I wanted to find which of 10 sheets that contain molybdenum has an ionisation energy of 7.093 eV, within 0.090 eV, calculating the ionisation energy for one candidate at a time with rev-vdW-DF2 in CP2K 2026.2.

I start from the band gap of the candidates, which earlier calculations have already determined. The values are listed below.

```
candidate          form  band gap (eV)
WMoSe3S        2 layers          1.146
VReMo2S8   single layer          1.401
W2MoSe2S4  single layer          1.698
MoTe2          2 layers          0.961
MoS2           4 layers          0.967
MoO3           2 layers          1.672
WMoTe3S    single layer          0.996
MoSe2          2 layers          1.198
WMoTe4         3 layers          0.906
MoTeSe     single layer          1.247
```

Earlier results for sheets that contain molybdenum show that those with a larger band gap mostly have a higher ionisation energy. I use this to guide the choice.

I started with WMoTe3S and obtained 4.895 eV. The result is below the target. Next came MoO3, with a larger band gap of 1.672 eV, which gave 8.636 eV. From a straight line through the last two results, the target lies at a band gap of about 1.393 eV. The run for VReMo2S8, the nearest remaining candidate at 1.401 eV, gave 5.936 eV. I stopped after three runs without finding the crystal. Given the search rule and my results, its band gap should lie between 1.401 eV and 1.672 eV, and every untried candidate falls outside that range. The best I reached was 5.936 eV for VReMo2S8.